# Finding a target mean nearest-neighbour distance among crystals of space group Cmmm that contain fluorine

We look for a mean nearest-neighbour distance of 2.714 Å, within 0.020 Å, among 11 crystals of space group Cmmm that contain fluorine. Each candidate is calculated in turn with PET-MAD-S 1.6 in UPET.

The mean atomic mass of each candidate is already known and is listed below.

| candidate | mean atomic mass (u) |
|---|---|
| AuAsF4 | 57.98 |
| Cd2SnF6 | 50.84 |
| Sr3PbF8 | 51.84 |
| Y2PF3 | 44.30 |
| CaZnF4 | 30.24 |
| AgAsF4 | 43.13 |
| LaSc2F9 | 33.32 |
| KAl2TlF8 | 37.45 |
| CuAsF4 | 35.74 |
| Na2YTe2F | 68.18 |
| MgCdF4 | 35.45 |

In previous results for crystals of space group Cmmm that contain fluorine, the mean nearest-neighbour distance is mostly larger when the mean atomic mass is higher. That trend guides which candidate to try. We start with Sr3PbF8. Its mean nearest-neighbour distance comes out as 2.514 Å. That is below the target, so the next candidate has a higher mean atomic mass: AuAsF4, at 57.98 u. It gives 2.104 Å. Against expectation, the result for AuAsF4 is further off. So more than the mean atomic mass matters, and we keep searching. Since the value lies below the target, we take Na2YTe2F, whose mean atomic mass is higher at 68.18 u. Its result is 2.713 Å. So this crystal meets the target 2.714 Å, and no further candidates need to be checked.